This section searches for the biaxial strain in the (0001) plane that gives HfNb4C3 (P6_3/mmc) a strain normal to the plane of -1.945 %, with a tolerance of 0.200 %. All runs use PBEsol, as implemented in Quantum ESPRESSO 7.5. The available settings are limited to -3, -1.5, +1.5 and +3 %.

The first run, at -1.5 %, gives 0.972 %.

Given that a crystal that is stretched in a plane usually gets thinner across it and that the present value is too high, the next run uses +3 %. Its result is -1.884 %. This run is within the tolerance, and the search concludes after two runs.